Among 12 crystals of space group C2, we look for a density of 3.052 g/cm³, allowing 0.200 g/cm³. Candidates are calculated one after another with PBE in CP2K.

Each candidate's mean atomic mass is already available, as shown below.

\begin{tabular}{lr}
\hline
candidate & mean atomic mass (u) \\
\hline
Si3TeO8 & 28 \\
Si3SO8 & 20 \\
Si3SeO8 & 24 \\
Al8Cu3Rh & 42 \\
Ti2SiO6 & 24 \\
Ti3GeO8 & 29 \\
Al3Mo3Si2Ge & 55 \\
ScGaN2 & 36 \\
InAu4Sb & 171 \\
TiMoN & 53 \\
LaLuTa2O8 & 67 \\
Al8CoCu3 & 39 \\
\hline
\end{tabular}

In earlier results for crystals of space group C2, candidates with a higher mean atomic mass were mostly those with a higher density. This informs which one we try next.

Starting with InAu4Sb, we obtain a density of 12.997 g/cm³. The result is above the target. Next is Al8Cu3Rh, with a lower mean atomic mass of 42 u, giving 4.647 g/cm³. To bring the value down, the search moves to a lower mean atomic mass and takes Si3SeO8 (24 u), which gives 2.703 g/cm³. The last two results point, on a straight line, to a mean atomic mass of about 27 u. The nearest remaining crystal is Si3TeO8, with 28 u, giving 2.935 g/cm³. This crystal fits the search, and no further candidates need to be checked.